**A hunt through crystals of space group I-4m2 for a target band gap**

Among 11 crystals of space group I-4m2, we calculate the band gap of one candidate at a time with PBEsol in GPAW 26.7.0, looking for one within 0.100 eV of 3.482 eV.

The formation energy of every candidate is known from previous calculations. Here they are:

```
candidate,formation energy (eV/atom)
GeSn3C2,0.7043
Al2InAs2N,-0.3381
Al2InAsP2,-0.4033
ZrHfTi2O8,-3.2252
ZrHf2TaN4,-1.7012
HfSi4C5,-0.0983
KScF4,-3.4490
ScInGeSe4,-0.7504
LaTaGe2O8,-2.3245
GeBiSbTe4,-0.0256
LaNbSi2O8,-2.8191
```

Among crystals of space group I-4m2, a higher formation energy has mostly gone together with a smaller band gap in earlier results. That helps decide which candidate to try.

The search begins with KScF4, giving 5.978 eV. The result is above the target, so we turn to a crystal with a higher formation energy, namely ZrHf2TaN4 (−1.7012 eV/atom), which gives 0.000 eV. Drawing a straight line through the last two points suggests a formation energy of roughly −2.7192 eV/atom. The nearest remaining candidate is LaNbSi2O8 (−2.8191 eV/atom), which gives 2.378 eV. A linear estimate from the last two results points to a formation energy near −3.3381 eV/atom. Of those still untested, ZrHfTi2O8 is closest at −3.2252 eV/atom, and it comes out at 3.514 eV. So this is the crystal we set out to find, and it took four runs to get there.